Screening of crystals of space group P3m1 that contain germanium for Debye temperature

Calculations with PBEsol in the unnamed plane-wave code are used to search 9 crystals of space group P3m1 that contain germanium for a Debye temperature of 277.56 K, within 10.00 K. One candidate is calculated at a time. The table below lists the mean nearest-neighbour distance of each candidate, as known from earlier calculations.

| candidate | mean nearest-neighbour distance (Å) |
|---|---|
| GeC | 1.9748 |
| Si2Ge3C | 2.1919 |
| TaWGe | 2.6456 |
| Si2Ge2SnC | 2.1886 |
| WGeC2 | 1.9999 |
| MgGeN2 | 1.8762 |
| Ge11Sn | 2.4773 |
| GePbC2 | 2.0664 |
| TiNb2GeC4 | 2.0327 |

For crystals of space group P3m1 that contain germanium, earlier results indicate that the Debye temperature is mostly lower where the mean nearest-neighbour distance is larger. This trend is used to select the next candidate.

For Si2Ge2SnC, the first candidate, the calculated Debye temperature is 427.77 K. The result lies above the target, so TaWGe is taken next because of its larger mean nearest-neighbour distance of 2.6456 Å. It gives 277.37 K. This is the crystal in question, and no further candidates are examined.